Among 13 films with (010) faces that contain sulfur, one with an ionisation energy of 6.597 eV within 0.070 eV is sought. The calculations use HSE06@PBE in GPAW 26.7.0, one candidate at a time. These results rest on structures relaxed earlier with PBE.

From earlier calculations, band gap is already known for each candidate:

| candidate | crystal structure | film | band gap (eV) |
|---|---|---|---|
| Zr2SO3(010) | – | 10 Å, S at the surface | 3.6 |
| Ge4SnTe4S(010) | Cm | 4.2 Å | 1.3 |
| Pb3TeSeS(010) | Imm2 | 9.5 Å | 1.2 |
| ZnCd2SeS2(010) | Imm2 | 8.3 Å | 2.3 |
| Ge5Te4S(010) | Cm | 4.2 Å | 1.2 |
| Ga2S3(010) | Cc | 13.1 Å | 2.7 |
| Mg3Zn3Se5S(010) | Cm | 18.5 Å | 2.9 |
| ZnCd3Se2S2(010) | Cm | 10.4 Å | 2.3 |
| BiSI(010) | Pnma | 6.2 Å | 2.4 |
| ZnCd2Se2S(010) | Cm | 8.4 Å | 2.4 |
| Zn6Se5S(010) | Cm | 18.1 Å | 2.5 |
| ZnCdHg2S4(010) | Cm | 4.1 Å | 2.6 |
| Zn2Cd2Hg2Te3S3(010) | – | 9 Å, S at the surface | 1.2 |

Earlier results for films with (010) faces that contain sulfur show that those with a larger band gap mostly have a higher ionisation energy. This guides the choice among the candidates. The search begins with Pb3TeSeS(010), which gives 4.847 eV. Too low. Next is Mg3Zn3Se5S(010), whose band gap of 2.9 eV is larger, with a result of 6.633 eV. With this result the crystal that was looked for has been found.